Si5Ge3 (Cmm2): adjusting pressure to reach a set band gap

The band gap of Si5Ge3 (Cmm2) should come to 0.782 eV, within 0.005 eV. The pressure that achieves this is sought with G0W0@PBE in VASP. All crystals were relaxed with PBE first. The available settings are 0, 2, 4 and 6 GPa, and nothing in between can be run.

A first calculation at 0 GPa returns 0.814 eV. Already at an end of the range, the first run gave a value that is too high. That leaves settings on one side only. Next is 2 GPa, which gives 0.781 eV. Here the search ends, since the result is within the tolerance. For exactly 0.782 eV, interpolation between runs gives about 1.94 GPa.